For FeNi6Pt (Pmm2), the aim is to find the biaxial strain in the (001) plane at which the density comes to 11.07 g/cm³ within 0.01 g/cm³. Calculations with EAM, carried out in LAMMPS 22 Jul 2025, settle the matter. Runs are possible at no settings other than 0, +0.5, +1 and +1.5 %, so the question can be answered only to within the spacing of this set.

At 0 %, the starting point, the result is 11.26 g/cm³. It is known that stretching a crystal usually lowers its density. With the current value too high, this fixes the side on which the search must continue, and the run with +0.5 % returned 11.20 g/cm³. A linear estimate from the last two results places the target at about +1.58 %, so the next run is made at +1.5 %, the closest setting available, and gives 11.07 g/cm³. With this value inside the tolerance, the search comes to an end.